At what share of P replaced by As does the maximum zone-centre vibration frequency of InP (zinc blende) reach 325 cm⁻¹, to within 3 cm⁻¹? We answer this with calculations using r2SCAN in GPAW. The runs are restricted to 0, 25, 50, 75 and 100 %, and no other settings can be used.

At 25 %, the first calculation gives 317 cm⁻¹. The value is too low. A second run, at 0 %, is needed to see which direction helps, and it gives 325 cm⁻¹. This result is close enough to the target, so no further runs are needed.